**Search over biaxial strain in the (001) plane for a target band gap of CdCu2SnO4 (C2/m)**

The aim was to find the biaxial strain in the (001) plane at which the band gap of CdCu2SnO4 (C2/m) reached 0.24 eV, within 0.01 eV. Each run was an LDA+U calculation in SIESTA 5.4.2. Relaxed structures were taken from prior r2SCAN calculations. The settings open to the runs were limited to -1.5, -0.75, 0, +0.75 and +1.5 %.

The starting point was 0 %, where the value came out as 0.27 eV.
Since the result was too high and a single run did not show the direction, -1.5 % was tried next. The value there was 0.35 eV.
A linear estimate from the last two runs put the target at about +0.56 %, so the next run was at +0.75 %, the closest setting available. It gave 0.22 eV.
The search closed with no setting inside the tolerance. The results for 0 % and +0.75 %, two neighbouring settings, lay on either side of 0.24 eV. Of these, +0.75 % was closer, giving 0.22 eV. A linear estimate put the target at roughly +0.45 %.